The task: find the pressure at which SiGe (zinc blende) has a band gap of 0.334 eV, within 0.005 eV. We calculate with LDA in FLEUR. We treat the settings as a discrete list: 0, 2, 4 and 6 GPa. A run at any value outside this list is not possible.

At 0 GPa, our first run yields 0.435 eV. Our first choice is the setting at one end of the range, and the result is too high. Only one side is left to search. We continue with 4 GPa, which gives 0.367 eV. A straight line through the last two runs reaches the target at about 5.9 GPa. The nearest available setting is 6 GPa, which gives 0.333 eV. The result matches 0.334 eV within the tolerance, which ends the search.